**Finding a crystal with a given shear modulus among crystals that contain antimony**

Among 8 crystals that contain antimony, we looked for a shear modulus of 34 GPa, within 1 GPa. The shear modulus was computed with PET-MAD-S 1.6 in UPET for one candidate at a time. The table below lists the mean nearest-neighbour distance of each candidate from earlier calculations.

```
candidate    structure  mean nearest-neighbour distance (Å)
AlBSbAs             P1                                2.245
Ga3In2BSb6        P3m1                                2.597
Al12Sb3As8P         Cm                                2.473
CuAg5Sb2            Pm                                2.894
Al2In3Sb2P3         Cm                                2.491
Cs2BiSbTe4        C2/m                                3.313
Sc2Sb2Te5Se         Pm                                2.870
AlGa2SbP2         P3m1                                2.408
```

Earlier results for crystals that contain antimony show that those with a larger mean nearest-neighbour distance mostly have a lower shear modulus. We used this to guide the choice. For Ga3In2BSb6, the first candidate, the shear modulus is 26 GPa. The result falls short of the target. AlBSbAs, with its smaller mean nearest-neighbour distance of 2.245 Å, gives 50 GPa. A straight line through the last two results points to a mean nearest-neighbour distance near 2.480 Å. The nearest candidate left is Al12Sb3As8P (2.473 Å), and it gives 37 GPa. A straight line through the last two results puts the target at a mean nearest-neighbour distance of about 2.526 Å. Of the remaining candidates, Al2In3Sb2P3 comes nearest (2.491 Å). It gives 30 GPa. The search ends here with no result. The mean nearest-neighbour distance sought lies between 2.473 Å and 2.491 Å, as follows from the computed values and the search rule. None of the uncomputed candidates falls in this window. The closest result remains that of Al12Sb3As8P, at 37 GPa, against a target of 34 GPa.